# Target effective hole mass among crystals that contain sulfur

Among 9 crystals that contain sulfur, one with an effective hole mass of 0.37 mₑ (tolerance 0.01 mₑ) is sought. Each candidate is calculated in turn with PBEsol+D3(BJ) in GPAW 26.7.0. Before these calculations, the structures were relaxed using r2SCAN. Earlier calculations give the band gap of each candidate:

| candidate | structure | band gap (eV) |
|---|---|---|
| Zn5HgS6 | Pm | 1.23 |
| MgCd5SeS5 | P31m | 1.22 |
| Be3HgSe2S2 | Pmm2 | 1.38 |
| Mg5Cd6HgTe6S6 | P31m | 0.38 |
| Cd5PbSe3S3 | P3m1 | 0.83 |
| MgCd5Se3S3 | P3m1 | 0.80 |
| Cu2B2SeS3 | C2 | 1.67 |
| MgZn2CdS4 | P3m1 | 1.53 |
| ZnCd5SeS5 | P31m | 0.96 |

In earlier results for crystals that contain sulfur, band gaps and effective hole masses mostly rise together, a larger band gap going with a larger effective hole mass. This guides the choice. MgCd5Se3S3 comes first and yields 0.28 mₑ. Too low, hence MgCd5SeS5, with band gap 1.22 eV, which is larger. It gives 0.38 mₑ. This crystal is therefore the answer, found after two runs.